I look for a density of 4.673 g/cm³, within 0.300 g/cm³, among 12 crystals of two elements. The calculations are done with PBE in VASP 6.6.1, one crystal at a time.

For every candidate the mean atomic mass is known in advance, as the following table shows.

| candidate | structure | mean atomic mass (u) |
|---|---|---|
| K4Cl3 | P1 | 37.5 |
| Sr2Hf | P6_3/mmc | 117.9 |
| Hf4C | P2/m | 145.2 |
| Al5As | Cmmm | 35.0 |
| NaIr | Cmmm | 107.6 |
| Ti2C | rutile | 35.9 |
| Cs2Zn | P6/mmm | 110.4 |
| YW | P4/mmm | 136.4 |
| Be2Se3 | P6mm | 51.0 |
| Cu3S | Cu3Au type | 55.7 |
| HfO2 | P4mm | 70.2 |
| LaSb | rock salt | 130.3 |

For crystals of two elements, I know from earlier results that the density mostly rises with the mean atomic mass. Where I need a higher density, I pick a candidate whose mean atomic mass is higher.

The first candidate is Al5As. It gives 3.241 g/cm³. Since the value lies below the target, I choose a crystal with a higher mean atomic mass. This is Be2Se3 (51.0 u), which gives 4.719 g/cm³. This is close enough to the target of 4.673 g/cm³, so I stop here with this crystal after two runs.